Finding the biaxial strain in the (001) plane that gives YVAs2 (P4/mmm) a chosen density

At which biaxial strain in the (001) plane does the density of YVAs2 (P4/mmm) equal 5.79 g/cm³, within 0.03 g/cm³? Calculations with PBEsol in VASP 6.6.1 settle it. The search is limited to -3, -1.5, 0, +1.5 and +3 %. Runs cannot be made at any other setting.

The first run is at 0 %. It gives 5.94 g/cm³.

So far the result is too high. Since stretching a crystal usually lowers its density, the search moves to +3 %. That run gives 5.63 g/cm³.

The last two runs suggest, on a straight line, a setting of about +1.5 %. The nearest available one is +1.5 %. At +1.5 %, the value is 5.78 g/cm³.

This lies within the tolerance. The search took three runs.